The question was at which share of Sr replaced by Ca the volume per atom of SrO (rock salt) reached 16.38 Å³, within 0.20 Å³. It was answered with r2SCAN calculations in the unnamed code. Runs were available for 0, 25, 50, 75 and 100 %, and only for these.

The run at 75 % came first and yielded 14.72 Å³.

A second run was made at 100 %, because the value was too low and one run did not show the direction. This run gave 13.78 Å³.

From the last two runs, a linear estimate placed the target near 31 %. Since 25 % was the closest available setting, it was used, giving 16.41 Å³.

The search ended here, since the result was within the tolerance.